We want a crystal with a transverse speed of sound of 1.31 km/s, give or take 0.04 km/s, from a set of 14 crystals that contain cadmium. Each candidate gets its own PET-OMAD-S calculation in UPET. The mean atomic mass of every candidate is already known and listed below.

| candidate | mean atomic mass (u) |
|---|---|
| GaCdCu (Pmmm) | 81.89 |
| Mg2Cd2HgSe4S (Pm) | 82.20 |
| Zn3Cd2SeS4 (R3m) | 62.82 |
| BaSrCd4As4 (C2/m) | 97.43 |
| Cd2Sn2AsP3 (C2) | 78.76 |
| MgZnCd2Te4 (Pm) | 103.11 |
| Li4ZnCd3As4 (P-43m) | 60.84 |
| V2ZnCdO7 (C2) | 35.61 |
| ZnCdSeS (R3m) | 72.21 |
| Ca3CdO4 (Pm-3m) | 37.08 |
| Mg2CdHgTe4 (P3m1) | 109.00 |
| MgCdGe (half-Heusler) | 69.78 |
| Cd3Pt3Sn2 (Pm) | 144.99 |
| CsCdIBr2 (P4/mmm) | 106.41 |

For crystals that contain cadmium, the mean atomic mass and the transverse speed of sound have mostly moved in opposite directions in earlier results. So we pick candidates with that in mind.

For Li4ZnCd3As4, the first candidate, the calculation gives 2.51 km/s. Since the result is too high, we turn to Mg2CdHgTe4, which has a higher mean atomic mass (109.00 u). It gives 1.47 km/s. That is too high, so next is a crystal with a higher mean atomic mass. This is Cd3Pt3Sn2, at 144.99 u, and it gives 1.31 km/s. Found it after three runs. The search ends.